### Which of the crystals of space group Pm-3m that contain selenium has the required mean nearest-neighbour distance

The task is to find a crystal with a mean nearest-neighbour distance of 2.830 Å, within 0.020 Å, among 9 crystals of space group Pm-3m that contain selenium. The mean nearest-neighbour distance of each candidate is computed separately with PBE in CP2K 2026.2.

Known values of the mean atomic mass for the candidates are as follows.

```
candidate  mean atomic mass (u)
Ge4Te3Se                     94
Ba3SiSe                     104
Se                           79
Sr4Te3Se                    102
Ca4Se3S                      54
Sn4Te3Se                    117
Ca4SeS3                      42
Sr4TeSe3                     89
Sn4TeSe3                    105
```

In earlier results for crystals of space group Pm-3m that contain selenium, crystals with a higher mean atomic mass mostly have a larger mean nearest-neighbour distance. This rule, which applies to crystals of space group Pm-3m that contain selenium, directs the search.

A first calculation, for Ge4Te3Se, yields a mean nearest-neighbour distance of 2.974 Å. The result exceeds the target. We therefore choose Se, whose mean atomic mass is lower (79 u), and obtain 2.836 Å. The condition is satisfied, and the search is complete after two runs.